The task is to find the share of Ti replaced by Cr at which the lattice parameter c of Ti8CN3 (C222) reaches 5.4592 Å, within 0.0200 Å. We answer it with MACE-MPA-0 calculations in MACE. Here the available settings are 0, 12.5, 75 and 100 %, and results exist for no others.

The search opens with a run at 0 %, which gives 5.9186 Å. We started at one end of the available settings, and the value there is too high. Only the settings on the opposite side can help, so the next run uses 12.5 % and yields 5.8680 Å.

The last step went the right way but not far enough, so the next run is at 75 %, further on. It gives 5.5428 Å. Taking the last two runs as points on a straight line puts the target at roughly 91 %. Running at 100 %, as near to that as the settings allow, gives 5.4545 Å. With this result inside the tolerance, the search is finished.